## ZnS (P3m1): finding the strain along [0001] under uniaxial stress that gives a chosen volume per atom

This section determines the strain along [0001] under uniaxial stress at which ZnS (P3m1) attains a volume per atom of 18.89 Å³, with a tolerance of 0.02 Å³. All runs use PBEsol in VASP. The settings open to calculation are -3.6, -2.4, -1.2 and 0 %.

The search starts at -2.4 %, where the value is 19.01 Å³.

The value so far is too high. It is known that stretching a crystal usually gives it more volume. The next setting is therefore -3.6 %, on the side this points to. It gives 18.88 Å³. This value is close enough to the target of 18.89 Å³. No further run is needed.